The bulk modulus of AlN (wurtzite) is to be brought to 202 GPa, within 1 GPa, by choosing the strain along [11-20] under uniaxial stress. PBEsol calculations in Quantum ESPRESSO 7.5 are used. The possible settings are -0.75, 0, +0.75 and +1.5 %. Values between them were not calculated.

The first run is made at −0.75 %. The result is 205 GPa.

A result that is too high at an extreme setting leaves settings on one side only. The search therefore continued with 0 %. This run gave 202 GPa.

The result lies within the tolerance. No further runs were needed.